# Tuning the Drude plasma energy of Ag (fcc) by biaxial strain in the (001) plane

Calculations with PW91 in Elk serve to establish the biaxial strain in the (001) plane at which Ag (fcc) attains a Drude plasma energy of 9.256 eV, within 0.005 eV. Before these calculations, all structures were relaxed with PBEsol. The available runs are restricted to the settings -3, -2, -1 and 0 %.

At 0 %, the first run yields 9.240 eV. Because the initial run was made at the extreme setting and its value was too low, the search could continue in one direction only. At −2 % the value is 9.294 eV. A straight line through the last two runs reaches the target at about −0.6 %. The nearest available setting is −1 %, which gives 9.256 eV. The result agrees with the target of 9.256 eV within the tolerance, so no further run is needed.

Listed in chronological order, the runs were as follows.

```
strain (%)  Drude plasma energy (eV)
0                              9.240
−2                             9.294
−1                             9.256
```